Objective: find the biaxial strain in the (0001) plane at which the volume per atom of GaS (P6_3/mmc) reaches 20.723 Å³ within 0.040 Å³. Each run is a PBE+D3(BJ) calculation in VASP. Runs are available only at the following settings: -2.25, -1.5, -0.75 and 0 %.

Starting at 0 %, the result is 21.472 Å³. The current result is too high. It is known that stretching a crystal usually gives it more volume. Accordingly, −0.75 % is chosen next. Result: 21.218 Å³. A straight line through the two most recent results crosses the target at approximately −2.21 %. Calculated at −2.25 %: 20.729 Å³. This meets the target within the tolerance, which concludes the search.